Our goal is a crystal with a minimum direct gap of 1.414 eV, within 0.060 eV, among 8 crystals of two elements. With r2SCAN+D3(BJ) in the unnamed code, we calculate one candidate at a time until we find one. All calculations start from structures that were relaxed with PBEsol in a previous step. The mean atomic mass of every candidate is known in advance and is given in the following table.

| candidate | structure | mean atomic mass (u) |
|---|---|---|
| Ge3N4 | P6_3/m | 39.1 |
| Si3N4 | Fd-3m | 20.0 |
| Zr3N4 | Fd-3m | 47.1 |
| Ge3N4 | Fd-3m | 39.1 |
| Hf3N4 | Fd-3m | 84.5 |
| Sn3N4 | Fd-3m | 58.9 |
| ZnTe | zinc blende | 96.5 |
| Ge3N4 | I-43d | 39.1 |

Since earlier results for crystals of two elements show that those with a higher mean atomic mass mostly have a smaller minimum direct gap, we let the mean atomic mass guide our choice. We start with Si3N4, whose minimum direct gap comes out as 4.033 eV. Since we are above the target, the next candidate should have a higher mean atomic mass. We choose Hf3N4, whose mean atomic mass is 84.5 u, and get 1.429 eV. This is the crystal we wanted, found after two runs.